# Screening of crystals that contain calcium for a target formation energy

Among 13 crystals that contain calcium, a crystal with a formation energy of -2.3504 eV/atom within 0.1000 eV/atom is sought. The formation energy is calculated for one candidate at a time, with PBEsol in GPAW. The volume per atom of each candidate is known from earlier calculations and is listed below.

| candidate | structure | volume per atom (Å³) |
|---|---|---|
| BaCaZrHfO6 | Pmmm | 14.094 |
| CaMgTe2 | P3m1 | 38.046 |
| CaPbBi2 | P4/mmm | 29.495 |
| SrCaW2S6 | P4/mmm | 20.715 |
| Ca6SbAsN2 | Fm-3m | 21.639 |
| CaTi2S4 | C2/m | 19.482 |
| SrCaTi2O6 | I-42m | 11.485 |
| CaSn3Te4 | Pm-3m | 31.063 |
| CaMg2P2O8 | R3m | 10.424 |
| Ca2ZnCl2O2 | I4/mmm | 16.047 |
| Ca3GeN | Pm-3m | 21.667 |
| RbCaAs | P4/nmm | 34.130 |
| CaTi2PbO6 | P4/mmm | 11.745 |

Earlier results for crystals that contain calcium show that those with a larger volume per atom mostly have a higher formation energy. For crystals that contain calcium, this is used to guide the choice.

The first candidate is CaTi2S4, with a calculated formation energy of -1.6570 eV/atom. As the last value lies above the target, BaCaZrHfO6, with a smaller volume per atom of 14.094 Å³, follows. It yields -3.3066 eV/atom. The last two results, joined by a straight line, point to a volume per atom of about 17.217 Å³. The candidate Ca2ZnCl2O2, with 16.047 Å³, lies closest and gives -2.2907 eV/atom. This result is close enough to -2.3504 eV/atom, and the crystal is taken as the one sought. In total, three runs were made.